## Thickness of a film with (010) faces and the mean nearest-neighbour distance of TaNbN2 (Imm2)

Calculations with LDA in GPAW are used to locate the thickness of a film with (010) faces at which the mean nearest-neighbour distance of TaNbN2 (Imm2) equals 2.0924 Å to within 0.0020 Å. Runs are available only at 4.3, 5.7, 7.2 and 8.6 Å.

Run 1 at 7.2 Å: 2.0827 Å.

The result is below the target. To learn the direction, a run at 4.3 Å follows, which gives 2.0508 Å.

Since the value moved away from the target, 8.6 Å on the other side comes next and yields 2.0935 Å.

This is within the tolerance, and the search ends.

The runs described above are summarized below in chronological order.

```
thickness (Å),mean nearest-neighbour distance (Å)
7.2,2.0827
4.3,2.0508
8.6,2.0935
```